Search over thickness of a film with (110) faces for a chosen mean nearest-neighbour distance of BAs (zinc blende)

The task is to find the thickness of a film with (110) faces at which BAs (zinc blende) has a mean nearest-neighbour distance of 2.0372 Å, to within 0.0008 Å. I use PET-OMat-S+D3(BJ) in UPET for the runs. The available settings are 5.1, 10.2, 15.3 and 20.4 Å. I cannot run the calculation at any other value.

My first run is at 10.2 Å and gives 2.0420 Å.

Since the result is too high and one point does not show the direction, I add a run at 5.1 Å. It yields 2.0369 Å.

That is within the tolerance, so the search stops here.